For AlN (P6_3/mmc) I wanted the thickness of a film with (10-10) faces at which the electron affinity reaches 2.397 eV, within 0.008 eV. I searched for it with r2SCAN calculations in VASP. Runs can be done at 8.6, 11.4, 14.3 and 17.2 Å and at no other setting.

At 11.4 Å, the first run gave 2.442 eV. The result lies above the target, but one run says nothing about the direction, so I added a run at 17.2 Å. That gave 2.374 eV. The runs at 11.4 Å and 17.2 Å bracket the target. I tried 14.3 Å, in between, and got 2.393 eV. Since this lies within the tolerance, no further runs were needed. The search took three runs in total.